**Target density: a search over crystals that contain platinum**

Target: a density of 7.699 g/cm³, within 0.300 g/cm³. Candidates: 11 crystals that contain platinum. Each is calculated with PET-OMat-S in UPET 0.3.1, one at a time.

For each candidate, the mean atomic mass is known in advance. The values are:

| candidate | mean atomic mass (u) |
|---|---|
| LaInPtSi2 (Pmm2) | 101.0 |
| Fe2CoPt2Ir3 (Pmm2) | 142.2 |
| CoNi2PtSi4 (P2_1/m) | 60.5 |
| Al3Pt (Cu3Au type) | 69.0 |
| NiPtGe2 (P2_1/m) | 99.8 |
| CoNiPdPtSi8 (R3m) | 53.7 |
| FePd2Pt (Pmmm) | 115.9 |
| CoPt5Si5Ge (Pm) | 103.9 |
| MnFe3Co2Pt2 (Pmmm) | 91.3 |
| Ni3Pt (R-3m) | 92.8 |
| KPtS6I (P-31m) | 61.5 |

Earlier results for crystals that contain platinum show that those with a higher mean atomic mass mostly have a higher density. This guides the choice. A first calculation on CoPt5Si5Ge gives 11.888 g/cm³. The value is above the target, so we pick a lower mean atomic mass. Al3Pt has 69.0 u and gives 7.601 g/cm³. This crystal matches the target. No further candidates are needed.